**The thickness of a film with (10-10) faces that gives GaSn (NiAs type) a chosen density of states near the Fermi level**

For GaSn (NiAs type), the aim is to locate the thickness of a film with (10-10) faces at which the density of states near the Fermi level equals 0.409 states/eV per atom within 0.010 states/eV per atom. The runs below were done with LDA in VASP. Structural relaxation was done separately, with PBE, prior to the calculations reported here. Calculations for this entry are available only at 3.8, 7.6, 11.5 and 15.3 Å.

The search begins at 7.6 Å, where the result is 0.557 states/eV per atom. The value lies above the target. With only one point it is unclear in which direction to move, so the next run is at 11.5 Å. It gives 0.434 states/eV per atom. Since the target has not yet been reached, the search continues in the same direction to 15.3 Å, where the result is 0.404 states/eV per atom. With this the result falls inside the tolerance, so no further runs are needed.